# Which biaxial strain in the (100) plane gives FeNiW4B4 (C2/m) the density we want?

At which biaxial strain in the (100) plane does the density of FeNiW4B4 (C2/m) reach 14.66 g/cm³, to within 0.05 g/cm³? Calculations with MACE-MPA-0 in MACE 0.3.16 can answer that. Here the choice is restricted: a run can be set up at -3, -1.5, 0, +1.5 and +3 %, but nowhere else.

At 0 %, the starting point, the result is 14.22 g/cm³. It is well established that stretching a crystal usually lowers its density. Given that the current value is too low, -3 % is the natural next choice, and it yields 14.67 g/cm³. With that, the target of 14.66 g/cm³ is met within the tolerance after two runs.